The task: find, among 13 crystals of three elements, one with an effective electron mass of 0.243 mₑ, to within 0.030 mₑ. Each candidate is calculated separately with revPBE in Quantum ESPRESSO. These calculations start from structures relaxed with PBEsol.

Earlier calculations give the minimum direct gap of each candidate:

```
candidate          minimum direct gap (eV)
KLuF4 (R-3m)                         7.531
YGa5N6 (Cm)                          1.927
LiPN2 (I-42d)                        4.780
Ga5InN6 (Cm)                         1.363
Sc2SO2 (P6_3/mmc)                    2.849
BaPTe3 (P2_1/c)                      1.071
MgHgS2 (P3m1)                        0.930
BaPS3 (P2_1/c)                       3.198
ZnHgS2 (P3m1)                        0.612
B6PN5 (R3)                           4.037
Pb6TeSe5 (P-6m2)                     0.893
TiSiO4 (Cmmm)                        1.164
HfGeO4 (P-4m2)                       1.215
```

Earlier results for crystals of three elements show that a larger minimum direct gap mostly goes with a larger effective electron mass. This guides the choice.

The search begins with Sc2SO2, which gives 0.809 mₑ.

Since the result is too high, we choose a crystal with a smaller minimum direct gap. This is ZnHgS2, at 0.612 eV. Its result is 0.092 mₑ.

A straight line through the last two results reaches the target at a minimum direct gap near 1.083 eV. The closest candidate still left is BaPTe3 (1.071 eV), which gives 0.477 mₑ.

From a straight line through the two most recent points, a minimum direct gap of about 0.792 eV is expected to meet the target. Among those left, Pb6TeSe5 (0.893 eV) is nearest, and its result is 0.219 mₑ.

That matches the target. The search stops here.